In this exercise, the shear modulus of 13 crystals that contain aluminium is calculated one at a time with SevenNet-l3i5 in SevenNet until one comes within 2.00 GPa of 51.01 GPa. Before starting, look at the formation energy of the candidates, which earlier calculations provide:

```
candidate,structure,formation energy (eV/atom)
AlGa2In2As5,Cm,-0.3291
AlRuBi2O6,R-3,-1.4773
AlMo3,Fm-3m,-0.0896
TiAlN2,P-4m2,-1.3124
TiAlO3,R3c,-2.8600
Al2SbAs,R3m,-0.3019
Al7SbAs2P4,Cm,-0.5114
Al3SbAs2,C222,-0.3595
Li2AlGaO4,C2/m,-2.3371
Al3NiPtIr,P4mm,-0.8706
ScAlGaInO6,R3,-2.4393
AlInS3,P6_3/mmc,-0.7121
AlGa6As4P3,R3m,-0.3942
```

To pick the next candidate, we use a trend seen in earlier results for crystals that contain aluminium: a higher formation energy mostly comes with a lower shear modulus.

1. As a first candidate, AlMo3 gives 34.55 GPa.
2. Too low. A lower formation energy is needed, so AlInS3 (-0.7121 eV/atom) is next, giving 27.89 GPa.
3. For AlInS3, the value moved the wrong way. The formation energy alone does not decide the outcome, so we keep going. Since the result is too low, we pick a crystal with a lower formation energy, namely AlRuBi2O6 (-1.4773 eV/atom), and get 50.73 GPa.

Since the result lies within the tolerance, the search is over and this crystal is the one sought.